Picking one of the crystals that contain silicon by its density

The target was a density of 4.54 g/cm³, within 0.30 g/cm³, and the candidates were 15 crystals that contain silicon. I calculated them one at a time with PBE in GPAW.

Here is the mean atomic mass for each candidate, which was known beforehand.

| candidate | mean atomic mass (u) |
|---|---|
| ZrTi3Si4 (Pm) | 43.40 |
| SiSnC2 (P-4m2) | 42.70 |
| NaSi (CsCl type) | 25.54 |
| HfSiSnO6 (P2) | 46.81 |
| FeSi2 (P4/mmm) | 37.34 |
| Si4GeC (Imm2) | 32.83 |
| NbSi4C5 (P3m1) | 26.53 |
| NiSi (NiAs type) | 43.39 |
| SiGe11 (P3m1) | 68.92 |
| ZrTa2Si6 (C222) | 69.07 |
| CdSiBi2 (I-42d) | 139.61 |
| Ta2SiC (Pmm2) | 100.50 |
| Si3GeSnC5 (C222_1) | 33.56 |
| Ta2NbSi2C5 (Imm2) | 57.10 |
| Si5Ge (P31m) | 35.51 |

In earlier results for crystals that contain silicon, the density was mostly higher when the mean atomic mass was higher, which I used to pick the next candidate.

1. The search began with NbSi4C5, for which I got 3.90 g/cm³.
2. Since the value was too low, I went for Si3GeSnC5, with a higher mean atomic mass of 33.56 u. It came out at 4.67 g/cm³.

The result was within the tolerance, so the search among the crystals ended here after two runs.